Which of these 13 crystals that contain aluminium reaches a maximum zone-centre phonon frequency without LO shift of 262.01 cm⁻¹ within 20.00 cm⁻¹? Running them in turn with CHGNet 0.3.0 in the chgnet package. Each candidate already has a calculated volume per atom. The values are below.

```
candidate,structure,volume per atom (Å³)
Cr4AlCuS8,F-43m,17.6
Al2S3,R-3,17.7
AlAu2,I4/mmm,17.2
Al2SbAs,R3m,26.3
AlBN2,P3m1,8.2
AlIn3As3N,P3m1,24.2
Sc3AlN4,Cmmm,10.7
AlFe2BiO6,R3,11.4
AlRu,CsCl type,13.5
ScAl2GaO6,R3,9.8
La2LuAlO6,P4/mmm,13.1
AlFeBi2O6,P4/mmm,11.6
ZnAlGaO4,R3m,10.7
```

Earlier results on crystals that contain aluminium: as the volume per atom rises, the maximum zone-centre phonon frequency without LO shift mostly falls. A larger volume per atom usually means a lower maximum zone-centre phonon frequency without LO shift. This guides which candidate to try.

Began with Cr4AlCuS8, which gives 320.11 cm⁻¹.

Too high. Next comes Al2S3, whose volume per atom is larger at 17.7 Å³. Its result is 425.13 cm⁻¹.

Al2S3 moved away from the target, against the rule of thumb. So volume per atom is not all that counts. Search continues. Over target, so larger volume per atom next. Candidate AlIn3As3N, volume per atom 24.2 Å³. Result: 483.52 cm⁻¹.

AlIn3As3N breaks the trend. Cannot rely on volume per atom alone. Search goes on. Over target, so larger volume per atom next. Candidate Al2SbAs, volume per atom 26.3 Å³. Result: 264.74 cm⁻¹.

This crystal is the one we wanted. Search done after four runs.